Which of 13 nitrogen-doped crystals that contain oxygen has a maximum gap near the Fermi level of 0.605 eV, within 0.040 eV? Each candidate is calculated in turn. The calculations use r2SCAN+D3(BJ) in the unnamed code. Each candidate already has a calculated change in volume per atom. The values are as follows.

```
candidate  crystal structure                     defect  change in volume (%)
NaLiNb2O6                 R3  N-doped, cell of 40 atoms                  0.50
K2TaSbO6               Fm-3m  N-doped, cell of 40 atoms                  0.65
MgSnO2                    Cm  N-doped, cell of 32 atoms                 -0.87
Ba2ZnMoO6              Fm-3m  N-doped, cell of 40 atoms                  0.37
SrTiO3                I4/mcm  N-doped, cell of 40 atoms                  0.57
InGaZnO4                 R3m  N-doped, cell of 28 atoms                  0.56
Ba2ZrTiO6              Fm-3m  N-doped, cell of 40 atoms                  0.55
MgZnCdO3                P3m1  N-doped, cell of 36 atoms                  0.21
ZrO2                  rutile  N-doped, cell of 24 atoms                  0.92
Ba2ScTaO6             P4/mmm  N-doped, cell of 40 atoms                  0.45
ScAlIn2O6              P-6m2  N-doped, cell of 30 atoms                  0.56
MgTa2O6               Pmn2_1  N-doped, cell of 36 atoms                  0.64
Ga2O3                   C2/m  N-doped, cell of 30 atoms                  0.82
```

The candidates are nitrogen-doped crystals that contain oxygen. For such nitrogen-doped crystals that contain oxygen, earlier results link a larger change in volume per atom with a larger maximum gap near the Fermi level in most cases. The choice relies on this link.

The first candidate is N-doped SrTiO3. Its maximum gap near the Fermi level comes out at 1.643 eV.

The result is too high. Next comes N-doped MgZnCdO3, with a smaller change in volume per atom of 0.21 %. Its value is 0.583 eV.

This is the crystal sought. The search is complete.